To find the volume per atom that gives Bi (Pm-3m) a pressure of -3.3 GPa (within 0.2 GPa), we ran a series of RPBE calculations in VASP. Keep in mind that the calculations are available at 34.776, 36.225, 37.674, 39.123 and 40.572 Å³ and at no other settings.

Run 1 is at 37.674 Å³ and yields -1.5 GPa. At this point the result is too high. It is known that a smaller volume means a higher pressure. Following that, the next run uses 39.123 Å³, and the value there is -2.7 GPa. Since the last step moved toward the target without reaching it, we go further, to 40.572 Å³, and obtain -3.6 GPa. This search finds no acceptable setting. The results for the adjacent settings 39.123 Å³ and 40.572 Å³ lie on either side of -3.3 GPa, and both fall outside the tolerance. 40.572 Å³ is closer, with -3.6 GPa. By linear interpolation, the target corresponds to roughly 40.1 Å³.